Setting the volume per atom of TiNbAlC (P-3m1) by varying the biaxial strain in the (0001) plane

The aim here is to find the biaxial strain in the (0001) plane at which the volume per atom of TiNbAlC (P-3m1) comes to 13.85 Å³, within 0.02 Å³. Each step is a PBEsol calculation run in GPAW 26.7.0. Since calculations could be done at -0.75, 0, +0.75 and +1.5 % only, the question must be answered among these values.

At +1.5 %, the starting point, the result is 14.28 Å³. At present the result is too high. We know that stretching a crystal usually gives it more volume, and this points towards 0 %. That setting gives 13.99 Å³.

From a straight line through the two latest points, the target should lie at roughly -0.72 %. A run at -0.75 %, the nearest setting to this, yields 13.84 Å³. This is within the tolerance, so the search ends here.

The complete sequence of runs is set out in the following table.

<table>
<tr><th>strain (%)</th><th>volume per atom (Å³)</th></tr>
<tr><td>1.5</td><td>14.28</td></tr>
<tr><td>0</td><td>13.99</td></tr>
<tr><td>-0.75</td><td>13.84</td></tr>
</table>